### Worked exercise: screening crystals that contain lutetium for a given linear thermal expansion coefficient at 300 K

We searched among 11 crystals that contain lutetium for one with a linear thermal expansion coefficient at 300 K of 7.28 ×10⁻⁶/K, within 0.40 ×10⁻⁶/K, calculating the linear thermal expansion coefficient at 300 K of one candidate at a time with PBEsol in VASP. Earlier calculations had given the Debye temperature for every candidate. These values are collected in the following table.

```
candidate	elastic Debye temperature (K)
LuTiH4 (P4/mmm)	461.35
RbLuSe2 (R-3m)	221.73
Lu3InN (Pm-3m)	324.84
LuN (rock salt)	502.07
LuZrRu2 (Heusler)	337.52
LuCd (CsCl type)	206.43
LuYP2O8 (I-4m2)	520.59
LuHf2B6 (R-3m)	706.31
Lu2ZrB6 (R-3m)	720.56
LuBi2ClO4 (P4/mmm)	285.07
Lu3TlC (Pm-3m)	307.92
```

Among crystals that contain lutetium, earlier results showed that the linear thermal expansion coefficient at 300 K was mostly smaller where the Debye temperature was higher. The search followed this trend.

We began with Lu2ZrB6 and obtained 5.54 ×10⁻⁶/K.

Since the value was below the target, the search moved to a lower Debye temperature with LuHf2B6, at 706.31 K, which gave 5.05 ×10⁻⁶/K.

Against expectation, LuHf2B6 took the result further from the target. This showed that more than Debye temperature was involved, and the search continued. Since the value was below the target, the search moved to a lower Debye temperature with LuYP2O8, at 520.59 K, which gave 4.59 ×10⁻⁶/K.

The calculation for LuYP2O8 moved the result away from the target. The rule of thumb had not held here, so Debye temperature could not be the whole story, and we went on. Since the value was below the target, the search moved to a lower Debye temperature with LuZrRu2, at 337.52 K, which gave 7.54 ×10⁻⁶/K.

With the value inside the tolerance around the target of 7.28 ×10⁻⁶/K, this crystal was the answer, found after four runs.